Screening bromine-doped crystals for a target substitution energy

The 9 bromine-doped crystals are searched for a substitution energy of 2.0 eV, within 0.1 eV, by calculating one candidate at a time with r2SCAN+rVV10 in the unnamed code. For each candidate, the distance to the site's neighbours from earlier calculations is as follows.

| candidate | crystal structure | defect | mean distance to neighbours (Å) |
|---|---|---|---|
| Sn2Sb2Te4S | P-3m1 | Br-doped, cell of 36 atoms | 3.2087 |
| TaS2 | R3m | Br-doped, cell of 24 atoms | 2.6990 |
| W2SeS3 | P-3m1 | Br-doped, cell of 36 atoms | 2.6550 |
| TaW3Te4Se4 | P3m1 | Br-doped, cell of 36 atoms | 2.6208 |
| Sn2SeS | Pmn2_1 | Br-doped, cell of 32 atoms | 3.0147 |
| Pt2Sn3S10 | C2/m | Br-doped, cell of 45 atoms | 2.8447 |
| WMoTe2S2 | P-6m2 | Br-doped, −1.6% biaxial strain in the (0001) plane, cell of 24 atoms | 2.6558 |
| SrTiO3 | cubic perovskite | Br-doped, cell of 40 atoms | 2.3218 |
| Bi3Se4 | R-3m | Br-doped, cell of 28 atoms | 3.1794 |

Earlier results for bromine-doped crystals show that a larger distance to the site's neighbours mostly goes with a lower substitution energy. This guides the choice among the candidates.

Starting with Br-doped Pt2Sn3S10 gives 0.5 eV. Too low. Next is Br-doped TaW3Te4Se4, whose distance to the site's neighbours is smaller at 2.6208 Å, giving 0.6 eV. Since the value is too low, the search moves to a smaller distance to the site's neighbours: Br-doped SrTiO3 (2.3218 Å), giving 6.1 eV. Search ended without a match after three runs. From the results and the search rule, the wanted crystal should have a distance to the site's neighbours between 2.3218 Å and 2.6208 Å, but no untried candidate falls in that range. Closest result: Br-doped TaW3Te4Se4, at 0.6 eV.